The thickness of a film with (11-20) faces required for the ionisation energy of Al2SbAs (R3m) to reach 5.33 eV, within a tolerance of 0.01 eV, is located by a series of HSE06 runs in VASP 6.6.1. The crystal structures had been relaxed beforehand with LDA. The search was confined to the discrete settings 6.2, 10.4, 14.6 and 18.7 Å.

A value of 5.48 eV results from the initial calculation at 6.2 Å. The value from the first run at an extreme setting was found to be too high, which left settings on one side only. 10.4 Å was taken next and gave 5.40 eV. The previous step brought the value closer to the target without reaching it. Continuing to 18.7 Å gives 5.27 eV. The target is bracketed by the runs at 10.4 Å and 18.7 Å. An intermediate setting, 14.6 Å, gives 5.33 eV. This result is within the tolerance, so the search was concluded.